The task is to find a crystal with a formation energy of -0.460 eV/atom, within 0.020 eV/atom, among 9 crystals of space group P2_13 that contain selenium. The formation energy of each candidate is computed separately with PBE in VASP.

Earlier calculations give the following values of volume per atom for the candidates.

| candidate | volume per atom (Å³) |
|---|---|
| NiAsSe | 16.9 |
| Na3PSe3 | 25.7 |
| Na3BiSe3 | 26.3 |
| PdSnSe | 21.6 |
| Na3SbSe3 | 26.8 |
| Na3AsSe3 | 26.0 |
| PdSeS | 19.0 |
| NiSnSe | 19.0 |
| PtSnSe | 21.5 |

Earlier results for crystals of space group P2_13 that contain selenium show that those with a larger volume per atom mostly have a lower formation energy. This guides the choice of the next candidate.

We begin with PdSeS and obtain -0.211 eV/atom.

The value exceeds the target, so the choice moves to a larger volume per atom. PdSnSe (21.6 Å³) gives -0.473 eV/atom.

The condition is satisfied, and the search is complete after two runs.